## A search over the pressure for a target density of AlGaIn2P4 (R3m)

Calculations with GFN1-xTB in tblite are used to find a pressure for AlGaIn2P4 (R3m). At that setting, the density should equal 4.02 g/cm³ within 0.01 g/cm³. Calculations are available only at the following settings: 0, 1, 2 and 3 GPa.

The first run, at 0 GPa, gives 3.91 g/cm³. The current value is too low. We recall that pressure raises the density. This points to 1 GPa as the next setting, and the calculation gives 3.97 g/cm³. A linear estimate from the last two results points to about 1.8 GPa. We take the closest setting, 2 GPa, and obtain 4.02 g/cm³. This is within the tolerance. No further run is needed.